Calculations with PBEsol in Quantum ESPRESSO 7.5 were made one candidate at a time to find which of 10 crystals that contain phosphorus had an effective electron mass of 0.066 mₑ, with a tolerance of 0.010 mₑ.

The table below lists the minimum direct gap of the candidates, taken from earlier calculations.

```json
[
  {"candidate": "AlB2As2P", "structure": "P3m1", "minimum direct gap (eV)": 1.552},
  {"candidate": "Al6As5P", "structure": "P3m1", "minimum direct gap (eV)": 1.921},
  {"candidate": "Al4InP5", "structure": "R3m", "minimum direct gap (eV)": 1.957},
  {"candidate": "GaIn4AsP4", "structure": "Cm", "minimum direct gap (eV)": 0.385},
  {"candidate": "GaB2As2P", "structure": "P3m1", "minimum direct gap (eV)": 1.282},
  {"candidate": "CdP2", "structure": "Pna2_1", "minimum direct gap (eV)": 1.673},
  {"candidate": "SrZn2P2", "structure": "P-3m1", "minimum direct gap (eV)": 0.897},
  {"candidate": "Ga2InAsP2", "structure": "I-4m2", "minimum direct gap (eV)": 0.691},
  {"candidate": "AlGa3In2P6", "structure": "P3m1", "minimum direct gap (eV)": 0.774},
  {"candidate": "AlGa3SbP3", "structure": "R3m", "minimum direct gap (eV)": 0.438}
]
```

Earlier results for crystals that contain phosphorus had shown that those with a larger minimum direct gap mostly had a larger effective electron mass, and this guided the choice. The first crystal calculated was GaIn4AsP4. Its effective electron mass came out at 0.040 mₑ. The result fell short of the target, and a candidate with a larger minimum direct gap was chosen, Ga2InAsP2 at 0.691 eV. This gave 0.059 mₑ. With this, the crystal in question had been found, and the search concluded.